At what biaxial strain in the (10-10) plane does the mean nearest-neighbour distance of ZrNb5N6 (R32) come to 2.199 Å, within a tolerance of 0.002 Å? Calculations with r2SCAN in VASP are used to find out. Calculations for this entry are available only at 0, +1.5, +3 and +4.5 %.

At +4.5 %, the starting point, the calculation yields 2.236 Å.
So far the result is too high. It is known that stretching a crystal usually moves its atoms apart, so +1.5 % is the natural next step, and it gives 2.213 Å.
A straight line through the last two runs reaches the target at about -0.3 %. The nearest available setting is 0 %, which gives 2.200 Å.
This result lies within the tolerance, and the search ends.